Using PBEsol in GPAW 26.7.0, we look for the biaxial strain in the (111) plane that brings the in-plane stress of BaZrO3 (cubic perovskite) to 5.975 GPa, allowing a tolerance of 0.600 GPa. Calculations are available only at the following settings: -2, -1, +1 and +2 %.

A first calculation at -1 % gives a value of -3.141 GPa.

The current value is too low, and the physics offers a clear guide here: more stretching needs more tensile stress. Following this, the search turns to +2 %, where the value is 5.851 GPa.

The value falls within the tolerance, and the search stops here, having used two runs.